The aim of this search is to find the pressure at which the volume per atom of NbSnO4 (Cmmm) reaches 11.919 Å³, within 0.020 Å³. Each run is a PBEsol calculation in VASP 6.6.1. Runs are available only at the following settings: 0, 3, 6 and 9 GPa.

The first run, at 0 GPa, gives 12.115 Å³. So far the value is too high. It is known that pressure lowers the volume per atom, and this points to 6 GPa as the next setting. The run there returns 11.768 Å³. From the last two runs, a linear estimate puts the target at about 3.4 GPa. The run is made at 3 GPa, the nearest available setting, and gives 11.932 Å³. With this result inside the tolerance, the workflow stops, having used three runs in total.